**Zn4SeS3 (P3m1): determination of the pressure required for a specified mean nearest-neighbour distance**

At what pressure does Zn4SeS3 (P3m1) have a mean nearest-neighbour distance of 2.3507 Å, within 0.0020 Å? This is determined by calculation, using CHGNet 0.3.0 in the chgnet package. Only the settings 0, 1.5, 3 and 4.5 GPa are available for calculation.

The first run, at 0 GPa, gives 2.3675 Å. Because pressure usually brings the atoms closer together, a value that is too high points towards 1.5 GPa. That setting is run next and yields 2.3514 Å. The value falls within tolerance, which concludes the search after two runs.